# Locating a prescribed elastic constant C13 within crystals that contain lead

Which of 9 crystals that contain lead has an elastic constant C13 of 82.01 GPa, within 3.00 GPa? The elastic constant C13 is calculated with PET-OMat-S in UPET, one candidate at a time.

Previous calculations provide the following mean nearest-neighbour distance for the candidates.

```
candidate            mean nearest-neighbour distance (Å)
Si3Pb3N8 (R3)                                     1.8461
CdPb4Se5 (I4/mmm)                                 2.9356
GePbTeS (R3m)                                     2.8469
HgPbS2 (P3m1)                                     2.6665
Cs2GePbCl6 (P4/mmm)                               2.9405
HgPb2Te3 (P-3m1)                                  3.1924
Fe6Si3SnPb2 (P3m1)                                2.4509
Pb2TeSe (R-3m)                                    3.1638
MgCdGePbO6 (R3)                                   2.0106
```

Among crystals that contain lead, a larger mean nearest-neighbour distance has mostly gone with a lower elastic constant C13 in earlier results. The search uses this as a guide. The first candidate is Cs2GePbCl6. Its elastic constant C13 comes out as 9.75 GPa. Since the value is below the target, the search moves to a smaller mean nearest-neighbour distance. Si3Pb3N8, at 1.8461 Å, yields 100.13 GPa. A straight line through the two latest results gives a mean nearest-neighbour distance of about 2.0655 Å. MgCdGePbO6 comes nearest with 2.0106 Å, and its result is 80.75 GPa. The crystal meets the criterion, so no further candidate is needed. Total: three runs.